Calculations with PBEsol in Quantum ESPRESSO were used to determine the share of Zn replaced by Hg at which the density of MgZnO2 (P-4m2) reaches 7.285 g/cm³, within 0.200 g/cm³. No settings other than 0, 33.3, 66.7 and 100 % were considered in the calculations.

The first run, at 33.3 %, gives 5.485 g/cm³. This is too low, and the direction cannot be told from one run, so a second run is made at 66.7 %, giving 6.512 g/cm³. By a linear estimate from the last two runs, the target lies at about 92 %. The run is made at the nearest available setting, 100 %, and gives 7.372 g/cm³. The target 7.285 g/cm³ is thereby reached within the tolerance, and no further runs were made.